**Solution: a crystal among crystals that contain niobium with a set formation energy**

We search 11 crystals that contain niobium for a formation energy of -0.604 eV/atom, allowing 0.050 eV/atom. The candidates are calculated one after another with PBE, using GPAW 26.7.0.

From earlier calculations we know the mean nearest-neighbour distance of each candidate. These values are collected below.

```
candidate,structure,mean nearest-neighbour distance (Å)
NbSi2B,R3m,2.30
Hf2NbVSi4,Pmmm,2.64
TiTaNbCo9,P4mm,2.55
Ti3Nb,I4/mmm,2.82
TaNb3SiC3,P3m1,2.27
NbP,P6_3/mmc,2.45
TiNb2C,P6_3/mmc,2.39
TaNbV2O10,Pm,1.78
HfNbCN,R3m,2.25
NbVC2,P4/mmm,2.16
Ti6TaNbSi8,Fmmm,2.60
```

Earlier results for crystals that contain niobium show that those with a larger mean nearest-neighbour distance mostly have a higher formation energy. This guides the choice.

The first candidate is TaNbV2O10, with a formation energy of -2.464 eV/atom. Too low. A larger mean nearest-neighbour distance should help, so the next candidate is TiTaNbCo9, with a mean nearest-neighbour distance of 2.55 Å. It gives -0.222 eV/atom. A straight line through the last two results puts the target at a mean nearest-neighbour distance of about 2.42 Å. Among the remaining candidates, TiNb2C comes nearest, with 2.39 Å, and gives -0.328 eV/atom. The result is above the target. We therefore turn to a crystal with a smaller mean nearest-neighbour distance, namely TaNb3SiC3 (2.27 Å), and obtain -0.622 eV/atom. No further crystals need to be checked, since this one is within the tolerance of the target.